Setting the volume per atom of ZnAlGaSe4 (I-4) by varying the pressure

In this section I look for the pressure that brings the volume per atom of ZnAlGaSe4 (I-4) to 22.816 Å³, within 0.050 Å³, with calculations done in CP2K 2026.2 at the LDA level. Only the settings 0, 0.5, 1 and 2 GPa were available for the runs.

The first run, at 1 GPa, gives 22.461 Å³. It is known that pressure lowers the volume per atom. As the current value was too low, this pointed towards 0 GPa, and that run returned 22.922 Å³. As the target is somewhere between the results at 0 GPa and 1 GPa, a run at 0.5 GPa, between the two, was made next, and the result is 22.687 Å³. Neither 0 GPa nor 0.5 GPa meets the tolerance, although the target of 22.816 Å³ lies between their results and the two settings are neighbours. The closest result is 22.922 Å³, from 0 GPa. Drawing a straight line between both results gives about 0.23 GPa for the target.